The question is at which biaxial strain in the (001) plane the volume per atom of ZnPt (P4/mmm) reaches 14.270 Å³, within 0.020 Å³. Calculations with PBE in VASP 6.6.1 answer it. We can run calculations at the following settings only: -3.6, -2.4, -1.2 and 0 %.

At 0 %, the first run gives 14.623 Å³. The last value was too high. It is known that stretching a crystal usually gives it more volume. We therefore try -1.2 %. With this setting the result is 14.536 Å³. The value moved toward the target without reaching it. The search continues in the same direction at -2.4 %. It yields 14.402 Å³. The last two runs define a straight line. That line meets the target at about -3.6 %. The next run is at the nearest available setting, -3.6 %, and gives 14.261 Å³. The result lies within the tolerance. The search took four runs in total.